## Pressure and the density of Al2Ru (I4/mmm)

We seek the pressure at which Al2Ru (I4/mmm) has a density of 6.48 g/cm³, within 0.03 g/cm³. The answer comes from LDA calculations in VASP. The available settings are 0, 5, 10, 15 and 20 GPa. No others can be used.

At 0 GPa, the first run yields 6.39 g/cm³. The value so far is too low. It is known that pressure raises the density. The next run therefore used 5 GPa and gave 6.55 g/cm³. Two neighbouring settings, 0 GPa and 5 GPa, bracket the target of 6.48 g/cm³. Their results both fall outside the tolerance. No other settings lie between them. The best is 5 GPa, with 6.55 g/cm³. Interpolating in a straight line gives about 2.8 GPa.